## Selecting among crystals that contain tungsten by minimum direct gap

The question to be answered is which of 16 crystals that contain tungsten has a minimum direct gap of 2.24 eV, within 0.07 eV. The minimum direct gap is calculated for one candidate at a time with rVV10 in VASP.

The table below lists the formation energy of the candidates, taken from earlier calculations.

```
candidate   structure  formation energy (eV/atom)
W3MoSe2S6        P3m1                     -0.7982
WMoO6          Pmn2_1                     -2.1787
WMoSe4           Pmma                     -0.5191
W2TeSe3            Cm                     -0.3142
WMoTeS3        P2_1/m                     -0.6903
WMo3Te3Se5       P3m1                     -0.3603
WSe2           P6_3mc                     -0.4446
W4TeS7           P3m1                     -0.7395
W3MoO8          P-6m2                     -2.0164
WMoTe3S          P3m1                     -0.2175
WMo3Te6Se2       Imm2                     -0.2088
W2Te3Se          P3m1                     -0.0648
WTe2              R3m                      0.0395
WSe2         P6_3/mmc                     -0.4490
WMoO6          P2_1/m                     -2.1784
WMo3Te6Se2       P3m1                     -0.2103
```

Earlier results for crystals that contain tungsten show that those with a higher formation energy mostly have a smaller minimum direct gap. This is used to guide the choice of the next candidate.

The first candidate is WMo3Te3Se5, and its minimum direct gap is found to be 0.30 eV.

This is too low, so a crystal with a lower formation energy is taken next: WMoO6 (Pmn2_1), whose formation energy is -2.1787 eV/atom. It gives 2.23 eV.

The search is concluded here, as this crystal gives the required value.